Solution sheet: minimum direct gap of crystals of two elements

Which of 12 crystals of two elements has a minimum direct gap of 3.04 eV, within 0.20 eV? The minimum direct gap is calculated for one candidate at a time, with BLYP in VASP.

The mean atomic mass of each candidate is already known:

| candidate | structure | mean atomic mass (u) |
|---|---|---|
| SiGe | zinc blende | 50.36 |
| MgO | zinc blende | 20.15 |
| GaP | wurtzite | 50.35 |
| SiO2 | rutile | 20.03 |
| SnO2 | rutile | 50.24 |
| AlP | wurtzite | 28.98 |
| Li2O | antifluorite | 9.96 |
| BP | wurtzite | 20.89 |
| SiGe | P3m1 | 50.36 |
| SiGe | Pmma | 50.36 |
| GeO2 | rutile | 34.88 |
| AlSb | wurtzite | 74.37 |

Earlier results for crystals of two elements help here. In these, the minimum direct gap is mostly smaller when the mean atomic mass is higher.

First candidate: AlSb. Result: 0.85 eV.

That is too low. So a crystal with a lower mean atomic mass is next: SiGe (zinc blende), with 50.36 u. It gives 0.68 eV.

The rule of thumb did not hold for SiGe (zinc blende). Its result moved away from the target. The mean atomic mass is not all that counts. The search goes on. Since the value is too low, we look for a lower mean atomic mass. AlP has 28.98 u. It gives 2.37 eV.

Draw a straight line through the last two results. It meets the target at a mean atomic mass of about 20.50 u. So we try MgO, whose mean atomic mass is 20.15 u. It gives 3.67 eV.

A straight line through the last two results puts the target at a mean atomic mass of about 24.43 u. Of those left, BP comes nearest, with 20.89 u. It gives 2.94 eV.

The result meets 3.04 eV. This is the crystal we sought, found after five runs.